Locating a target electron affinity within films that contain silicon

From a set of 11 films that contain silicon, a crystal with an electron affinity of 1.7 eV, within 0.1 eV, is to be found by successive r2SCAN calculations with the unnamed plane-wave code. The following table lists the candidates together with their band gap, taken from earlier calculations.

| candidate | crystal structure | film | band gap (eV) |
|---|---|---|---|
| ThSiO4(110) | I4_1/amd | 5.0 Å | 4.367 |
| Si3Ge2(001) | C2/m | 10.7 Å, H-capped | 1.478 |
| SiC(10-10) | wurtzite | 21.4 Å, H-capped | 2.810 |
| ZnSiO3(11-20) | R-3 | 9.5 Å | 3.593 |
| SiGe3Sn2(11-20) | P3m1 | 4.2 Å, H-capped | 2.033 |
| Si3Ge(11-20) | R3m | 5.8 Å, H-capped | 1.719 |
| SrCu2SiS4(100) | I-42m | 6.1 Å | 1.701 |
| SiGe(11-20) | P3m1 | 6.0 Å, H-capped | 1.754 |
| Y2Si2O7(110) | C2/m | 10.8 Å | 4.857 |
| Mg2Si(311) | antifluorite | 11.4 Å | 0.195 |
| Si3Sn(010) | Fmm2 | 9.6 Å, H-capped | 0.952 |

Among films that contain silicon, a smaller electron affinity has mostly been found together with a larger band gap in earlier work. The selection is guided accordingly.

The first candidate, Si3Ge2(001), yields an electron affinity of 3.5 eV.

The value exceeds the target, so a candidate with a larger band gap is chosen. For Y2Si2O7(110) (4.857 eV), 1.7 eV is obtained.

This crystal is therefore the one sought, and the search was ended after two runs.